**Finding the share of C replaced by B that gives K2CO3 (C2/c) a chosen maximum gap near the Fermi level**

Our task is to find the share of C replaced by B at which K2CO3 (C2/c) has a maximum gap near the Fermi level of 4.74 eV, within 0.30 eV. Calculations with HSEsol, run in the unnamed plane-wave code, will answer it. We did not relax the structures with the same method: that step had already been done with r2SCAN. We can carry out runs at 0, 8.33, 12.5 and 25 % and at no other settings.

The first run, at 8.33 %, gives 4.10 eV.

The value is too low, but from one run we cannot tell the direction. So we try 0 %, which gives 5.69 eV.

Between 0 % and 8.33 % the result passes 4.74 eV, but there is no setting in between to try, and neither end lies close enough. We report 8.33 % as the closest, with 4.10 eV. A linear estimate places the target near 5.0 %.